This section searches 11 crystals that contain tungsten for one with a formation energy of −0.378 eV/atom. A deviation of 0.090 eV/atom is allowed. Each candidate is calculated separately with LAK in VASP.

Earlier calculations provide the mean nearest-neighbour distance of all candidates. These values are listed below.

<table>
<tr><th>candidate</th><th>structure</th><th>mean nearest-neighbour distance (Å)</th></tr>
<tr><td>CuW</td><td>CsCl type</td><td>2.6301</td></tr>
<tr><td>WSiGe</td><td>F222</td><td>2.6590</td></tr>
<tr><td>K2WSnO6</td><td>Fm-3m</td><td>2.1254</td></tr>
<tr><td>NbWMo2</td><td>F-43m</td><td>2.7991</td></tr>
<tr><td>HfW2C3</td><td>P-3m1</td><td>2.2136</td></tr>
<tr><td>NbIr6W</td><td>P-6m2</td><td>2.7399</td></tr>
<tr><td>W2Si3Ge</td><td>Amm2</td><td>2.6090</td></tr>
<tr><td>TaWCN</td><td>R3m</td><td>2.1524</td></tr>
<tr><td>WPb2O5</td><td>C2/m</td><td>1.9954</td></tr>
<tr><td>Cu2WSnO6</td><td>R-3</td><td>1.9788</td></tr>
<tr><td>TiW2MoSi5</td><td>Cm</td><td>2.6114</td></tr>
</table>

We use a trend to guide the search. For crystals that contain tungsten, earlier results link a larger mean nearest-neighbour distance to a higher formation energy in most cases.

1. I started with WSiGe. The calculation gives 0.192 eV/atom.
2. Since the value is too high, the search moves to a smaller mean nearest-neighbour distance. The next candidate is W2Si3Ge, with 2.6090 Å. It gives −0.083 eV/atom.
3. The value lies above the target. A crystal with a smaller mean nearest-neighbour distance is therefore next. This is TaWCN, at 2.1524 Å. The result is −0.336 eV/atom.

This crystal meets the target. No further candidates need to be checked.